**Finding the biaxial strain in the (001) plane that gives YIn3 (Cu3Au type) a chosen volume per atom**

The question is: what biaxial strain in the (001) plane brings the volume per atom of YIn3 (Cu3Au type) to 22.9 Å³, to within 0.1 Å³? The calculations use PBEsol in the unnamed plane-wave code. For this question, the set of allowed settings is fixed: -4.5, -3, -1.5 and 0 %.

The first run, at 0 %, gives 23.8 Å³. At this point the result is too high. It is known that stretching a crystal usually gives it more volume. Applying this, the next setting is −1.5 %, and the run gives 23.3 Å³. A straight line through the last two runs reaches the target at about −2.7 %. The nearest available setting is −3 %, and it gives 22.9 Å³. This result is within the tolerance, and the search ends after three runs.